Goal: a static permittivity of 19.47, within 1.00, among 10 crystals that contain scandium. One candidate per run, calculated with LDA in the unnamed plane-wave code.

The band gap of every candidate is known from earlier calculations and is listed below.

| candidate | structure | band gap (eV) |
|---|---|---|
| ScAlN2 | R-3m | 0.602 |
| Sc2InN3 | P-3m1 | 0.924 |
| ScAlO3 | P6_3/mmc | 4.031 |
| ScVO4 | I4_1/a | 2.397 |
| Y2ScGaN4 | R-3m | 0.449 |
| Sc3Ga2N5 | R-3m | 0.820 |
| YScV2O8 | I-4 | 2.469 |
| Sc3In2N5 | R-3m | 1.102 |
| Y2ScInN4 | R-3m | 0.719 |
| Sc3GaInN5 | R3m | 1.010 |

In earlier results on crystals that contain scandium, band gaps and static permittivities mostly move in opposite directions, a larger band gap going with a lower static permittivity. The search relies on this.

Run 1: ScAlN2, giving 30.65.

The result lies above the target, so the search moves to a larger band gap. Sc3In2N5, at 1.102 eV, gives 42.59.

Against the rule of thumb, Sc3In2N5 moved the result away from the target. Band gap alone does not decide, and the search goes on. Next, with a larger band gap: YScV2O8 (2.469 eV), giving 20.08.

This is the crystal being looked for. The search ends after three runs.